Our question is which of 9 crystals that contain gallium has a minimum direct gap equal to 1.750 eV, within a tolerance of 0.080 eV. We answer it by calculating one candidate at a time, with PW91 in SIESTA. Earlier calculations have already given the mean nearest-neighbour distance of every candidate. These values are collected in the following table.

| candidate | structure | mean nearest-neighbour distance (Å) |
|---|---|---|
| Ga3In4As2P5 | R3m | 2.5193 |
| GaInO3 | R3c | 2.0085 |
| ScGaSb2 | P3m1 | 2.7618 |
| CaGa2Se4 | I-4 | 2.5260 |
| GaAl3N4 | P3m1 | 1.9187 |
| ScGaAs2 | P3m1 | 2.5552 |
| GaAlSb2 | P3m1 | 2.6978 |
| ZnGa2Se4 | I-4 | 2.4747 |
| ZnGaTlO4 | R3m | 2.0301 |

To choose among the candidates, we can draw on earlier results for crystals that contain gallium. In these, crystals with a larger mean nearest-neighbour distance mostly have a smaller minimum direct gap.

1. To begin with, we calculate GaAlSb2 and find a minimum direct gap of 0.170 eV.
2. Since the value is too low, the next candidate should have a smaller mean nearest-neighbour distance. We take ZnGaTlO4 (2.0301 Å) and find 0.320 eV.
3. We are below the target, so we look for a smaller mean nearest-neighbour distance. The choice falls on GaAl3N4, with 1.9187 Å, which gives 3.235 eV.
4. A straight line through the last two results places the target at a mean nearest-neighbour distance of about 1.9755 Å. Of the remaining candidates, GaInO3 comes nearest, with 2.0085 Å, and it gives 1.326 eV.

At this point the search has no crystal to propose. With 1.750 eV as the goal, the results so far and the rule we followed indicate a mean nearest-neighbour distance between 1.9187 Å and 2.0085 Å for the wanted crystal. None of the remaining candidates has a value in that range. For reference, the closest result was that of GaInO3, at 1.326 eV.